Which of 8 crystals of space group C2/m has a density of 4.18 g/cm³, within 0.30 g/cm³? We calculate the density one candidate at a time with PBE in CP2K 2026.2. The following table gives the known mean atomic mass for each candidate.

\begin{tabular}{lr}
\hline
candidate & mean atomic mass (u) \\
\hline
Al3Ir & 68.29 \\
MgH4Cl2O2 & 14.58 \\
Cs2LaYZn2Te6 & 115.83 \\
KYC4 & 29.34 \\
TaNb2C3 & 67.13 \\
Li2AlCoO4 & 20.47 \\
K2LaLuS4 & 65.04 \\
Hf4Al6CuAu & 94.70 \\
\hline
\end{tabular}

The search relies on earlier results for crystals of space group C2/m, in which a higher mean atomic mass mostly comes with a higher density.

1. The first candidate is Al3Ir, and its density comes out at 7.68 g/cm³.
2. The last value lies above the target, so the next candidate needs a lower mean atomic mass. We choose KYC4 (29.34 u), which gives 2.66 g/cm³.
3. We are below the target and move to a higher mean atomic mass: K2LaLuS4, at 65.04 u, yields 3.95 g/cm³.

This crystal meets the criterion, and the search closes.